Finding the right share of Ge replaced by Hf for a chosen lattice parameter a in Ge3SnO8 (P2)

The goal is a lattice parameter a of 4.859 Å for Ge3SnO8 (P2), give or take 0.020 Å. The question is what share of Ge replaced by Hf gets there. We use r2SCAN calculations in VASP to find out. Runs were possible at a fixed set of settings only. These were 0, 33.3, 66.7 and 100 %.

A first calculation at 33.3 % gives 4.561 Å.

This falls short of the target. A single run cannot show the trend, so we test 0 %. It gives 4.434 Å.

That step went the wrong way. So we try 66.7 %, on the other side. It gives 4.773 Å.

The value moved toward the target but stopped short. The next run, at 100 %, gives 4.862 Å.

This is close enough to the target of 4.859 Å. The search stops after four runs.

An interpolation between the runs puts the exact value of 4.859 Å at about 98.9 %.

Below is a list of every run, from first to last.

| share replaced (%) | a (Å) |
|---|---|
| 33.3 | 4.561 |
| 0 | 4.434 |
| 66.7 | 4.773 |
| 100 | 4.862 |